Find the biaxial strain in the (110) plane for which the mean nearest-neighbour distance of GaN (zinc blende) is 1.934 Å, to within 0.002 Å. The mean nearest-neighbour distance comes from PBEsol calculations in Quantum ESPRESSO. The available settings are -3, -2, -1 and 0 %. There are no runs at any other setting.

We start at 0 %. That gives 1.948 Å.
Current value: too high. The physics says that stretching a crystal usually moves its atoms apart, so the next setting is −1 %, and it yields 1.935 Å.
That meets the target of 1.934 Å within the tolerance, which ends the search.